The task is to find the biaxial strain in the (110) plane at which the volume per atom of Sc4Al2GaN7 (I4mm) reaches 10.65 Å³, within 0.02 Å³. Calculations with PBE in VASP answer this. Calculations are available only at 0, +0.75, +1.5 and +2.25 %.

The search starts at 0 %. The result is 10.55 Å³. A result that is too low calls for a change of setting. The change is chosen because stretching a crystal usually gives it more volume. +1.5 % is taken next. It yields 10.76 Å³. By a straight line through the last two results, the target lies at about +0.71 %. Of the available settings, +0.75 % is nearest. It yields 10.66 Å³. This is within the tolerance. The search ends here.